We used SevenNet 0.13.0 with SevenNet-l3i5 to work out which pressure gave LaNi3Pb2 (P6/mmm) a lattice parameter a of 5.7328 Å, allowing 0.0050 Å either way. Only the settings 0, 1.5, 3 and 4.5 GPa are admissible for the calculations.

The first run, at 0 GPa, gave 5.7714 Å. At this point the value was too high. We knew that pressure usually shortens the lattice parameters, so we moved to 3 GPa, which gave 5.7021 Å. Joining the last two results with a straight line pointed to about 1.7 GPa for the target. The run at 1.5 GPa, the nearest available setting, gave 5.7348 Å. That was within the tolerance, so we stopped there.

For reference, this is every run we made, listed in the order we made them.

```
pressure (GPa)   a (Å)
0               5.7714
3               5.7021
1.5             5.7348
```